The search covers 10 point defects in crystals that contain selenium, with a maximum atomic orbital moment of 0.031 μB, within 0.006 μB, as the aim. One candidate at a time is calculated with PBEsol+SOC in VASP 6.6.1. The calculations start from structures relaxed earlier with r2SCAN. Earlier calculations supply the maximum atomic spin moment of the candidates, which the table below collects.

| candidate | crystal structure | defect | max. spin moment of an atom (μB) |
|---|---|---|---|
| GaCuSe2 | I-42d | Ti-doped, cell of 32 atoms | 0.8 |
| Mg2CdSe3 | Cc | 5.56% As | 0.3 |
| Bi2SeO2 | I4/mmm | Co-doped, cell of 25 atoms | 1.5 |
| CdSe | wurtzite | Mn-doped, cell of 36 atoms | 4.2 |
| BeSe | zinc blende | Ge-doped, cell of 54 atoms | 0.5 |
| MgSe | zinc blende | Ni-doped, cell of 54 atoms | 1.2 |
| InHgAsSe | R3m | Ti-doped, cell of 28 atoms | 0.7 |
| InCuSe2 | I-42d | 25% Ni | 0.7 |
| MnGa2Se4 | I-4 | 25% Ge | 4.1 |
| PbSe | rock salt | Ta-doped, cell of 32 atoms | 0.5 |

Earlier results for point defects in crystals that contain selenium show that those with a larger maximum atomic spin moment mostly have a smaller maximum atomic orbital moment. The choice of candidate follows this rule.

Starting with MnGa2Se4 with 25% Ge, the result is 0.023 μB. The result is too low, which points to a smaller maximum atomic spin moment. The next candidate is therefore Co-doped Bi2SeO2, with a maximum atomic spin moment of 1.5 μB, and it gives 0.027 μB. The result meets the target of 0.031 μB within the tolerance, so this is the crystal sought.